Goal: a change in volume per atom of 2.383 %, within 0.200 %, among 12 bismuth-doped crystals. Method LDA, program CP2K 2026.2, one crystal per run.

Candidates with their distance to the site's neighbours, as calculated before:

| candidate | crystal structure | defect | mean distance to neighbours (Å) |
|---|---|---|---|
| GeSb2Te3S | R3m | Bi-doped, cell of 28 atoms | 3.12 |
| TiS2 | I4_1/amd | Bi-doped, cell of 24 atoms | 2.68 |
| TiSnSe4 | P2/m | Bi-doped, cell of 24 atoms | 2.84 |
| Si4GeSn3 | P-43m | Bi-doped, cell of 32 atoms | 2.70 |
| GeSn | P3m1 | Bi-doped, cell of 24 atoms | 2.84 |
| SnPbTeS | R3m | Bi-doped, cell of 28 atoms | 3.00 |
| Ge4Sb2Te7 | R-3m | Bi-doped, cell of 52 atoms | 2.92 |
| MgSnAsP | I2_12_12_1 | Bi-doped, cell of 32 atoms | 2.72 |
| Si2Ge3Sn | I-4m2 | Bi-doped, cell of 30 atoms | 2.68 |
| ZrTiS4 | P-3m1 | Bi-doped, cell of 24 atoms | 2.65 |
| GaS | R-3m | Bi-doped, cell of 52 atoms | 2.60 |
| Pb2SeS | R-3m | Bi-doped, cell of 28 atoms | 2.90 |

The choice of candidates relies on earlier results for bismuth-doped crystals, in which a larger distance to the site's neighbours has mostly come with a smaller change in volume per atom.

1. Began with Bi-doped Pb2SeS, which gives 0.164 %.
2. To bring the result up, Bi-doped MgSnAsP is calculated next, with a smaller distance to the site's neighbours of 2.72 Å. It gives 1.290 %.
3. This is too low, so the next candidate has a smaller distance to the site's neighbours: Bi-doped ZrTiS4, with 2.65 Å. It gives 4.995 %.
4. From the last two results, linearly, target at distance to the site's neighbours ≈ 2.70 Å. Bi-doped Si4GeSn3 comes closest with 2.70 Å and gives 2.386 %.

This crystal fits. No further candidates checked.